At which biaxial strain in the (100) plane does the density of Cr2CuTe2S2 (Cm) reach 5.960 g/cm³, within 0.007 g/cm³? We answer this with calculations using PBEsol in VASP 6.6.1. Runs are available at -2.25, -1.5, -0.75 and 0 % and at no other settings.

Our starting point is 0 %, which gives 5.870 g/cm³.

A value that is too low can be corrected with some basic physics: stretching a crystal usually lowers its density. So we move to -1.5 %. This gives 5.955 g/cm³. We are now close enough to the target of 5.960 g/cm³, and the search is complete after two runs.